For Co2Pd4Si3 (Amm2), we look for the thickness of a film with (010) faces that gives a density of states near the Fermi level of 0.71 states/eV per atom within 0.01 states/eV per atom. The density of states near the Fermi level is calculated with PBE, using SIESTA 5.4.2. All structures had first been relaxed with PBEsol. The properties were then calculated with another method. Only the following settings can be used in a run: 5.2, 10.3, 15.5 and 20.6 Å.

Starting at 10.3 Å, the calculation gives 0.64 states/eV per atom. The value is below the target. With only one run we cannot tell which way to move, so we try 5.2 Å. The result is 0.71 states/eV per atom. The value is close enough to the target of 0.71 states/eV per atom, so no further run is needed.